**Finding a crystal with a chosen density among crystals that contain niobium**

Which of 9 crystals that contain niobium has a density of 9.16 g/cm³, within 0.20 g/cm³? The density is calculated for one candidate at a time with PBEsol in CP2K.

Already available for all candidates is the mean atomic mass, listed here:

| candidate | structure | mean atomic mass (u) |
|---|---|---|
| Sr2NbSbO6 | I4/m | 48.59 |
| ScNbGe4 | I422 | 71.40 |
| Ta2Nb3N5 | R-3m | 71.07 |
| NbSi4C5 | R3m | 26.53 |
| ZrNb2Pb3O9 | Cm | 69.51 |
| NbIr6W | P-6m2 | 178.76 |
| NbAl2Ir | I-4m2 | 84.77 |
| SrNbO3 | Pnma | 45.70 |
| Rb2TaNbO6 | Fm-3m | 54.08 |

Earlier results for crystals that contain niobium show that those with a higher mean atomic mass mostly have a higher density. This guides the choice of the next candidate.

Starting with NbIr6W, the density comes out at 20.57 g/cm³.

Since the value is too high, the search turns to a lower mean atomic mass, choosing NbAl2Ir (84.77 u). It gives 9.22 g/cm³.

With this result the target is met, and the search among the crystals is complete.